Which of 16 films with (100) faces that contain antimony has a work function of 2.772 eV, within 0.070 eV? The work function is calculated with PBE in Quantum ESPRESSO, one candidate at a time. The table lists the mean nearest-neighbour distance of each candidate, as obtained in earlier calculations.

```
candidate	crystal structure	film	mean nearest-neighbour distance (Å)
MnCuSb(100)	–	8 Å, Mn at the surface	2.631
In6Sb2AsP2N(100)	–	9 Å, N at the surface	2.541
Rh3Ge2Sb(100)	–	9 Å, Sb at the surface	2.519
TiGaSb(100)	Fdd2	5.3 Å	2.635
W3SbP2(100)	–	9 Å, Sb at the surface	2.531
InNi2Sb(100)	Pmn2_1	5.7 Å	2.542
La2Sb(100)	I4/mmm	9.3 Å	3.275
TiFeSb4(100)	I422	6.6 Å	2.688
LaPd2Sb2(100)	P4/nmm	4.7 Å	2.748
Sr4Sb2O(100)	I4/mmm	12.5 Å	2.852
In2BiSb(100)	–	10 Å, Sb at the surface	3.110
CuAgSb(100)	–	8 Å, Ag at the surface	2.671
CuAuSb(100)	–	8 Å, Au at the surface	2.660
LaSbSe2O(100)	P4/nmm	6.1 Å	2.521
Cu2Sb(100)	–	8 Å, Cu at the surface	2.558
CoSbS(100)	Pmn2_1	9.1 Å	2.266
```

Among films with (100) faces that contain antimony, those with a larger mean nearest-neighbour distance have mostly had a smaller work function in earlier results, and the choice of candidates follows this. Starting with Sr4Sb2O(100) gives 2.973 eV. Too high. Next is In2BiSb(100), whose mean nearest-neighbour distance is larger at 3.110 Å, giving 4.029 eV. The result for In2BiSb(100) moved away from the target, against the rule of thumb, so mean nearest-neighbour distance is not all that counts. The search goes on. Since the value is too high, the search moves to a larger mean nearest-neighbour distance: La2Sb(100) (3.275 Å), giving 2.817 eV. With the result inside the tolerance of the target, this crystal is the one sought. The search took three runs.